Finding a crystal with the wanted formation energy among crystals that contain germanium

The question is which of 10 crystals that contain germanium has a formation energy of -2.490 eV/atom, within 0.100 eV/atom. I calculated candidates one at a time using SevenNet-l3i5 in SevenNet. The volume per atom of each candidate is already known from earlier calculations, and I list it in the table below.

| candidate | volume per atom (Å³) |
|---|---|
| Pd6Si5Ge (P4mm) | 14.983 |
| Si8Ge3Sn (P3m1) | 22.281 |
| Mg2GeSnS6 (R3) | 20.455 |
| Zr2GeSnO8 (P2/m) | 12.276 |
| TiSiGeO6 (P2) | 17.029 |
| HfPd4Ge (P-6m2) | 16.197 |
| Ge2Pb5C3 (P3m1) | 24.044 |
| MnAlGe (P4/nmm) | 14.937 |
| Mg3Si2GeP6 (C2) | 21.721 |
| Ni3Pd3Si2Ge (P-6) | 13.109 |

I chose the next candidate using a trend from earlier results for crystals that contain germanium: where the volume per atom is larger, the formation energy is mostly higher as well. For Pd6Si5Ge, the first one I calculated, the formation energy is -0.435 eV/atom. That is too high, so next is a crystal with a smaller volume per atom: Ni3Pd3Si2Ge, with 13.109 Å³. It gives -0.588 eV/atom. Above the target, so I went to a smaller volume per atom. Zr2GeSnO8 (12.276 Å³) gives -2.416 eV/atom. This crystal is the match, and the search is finished after three runs.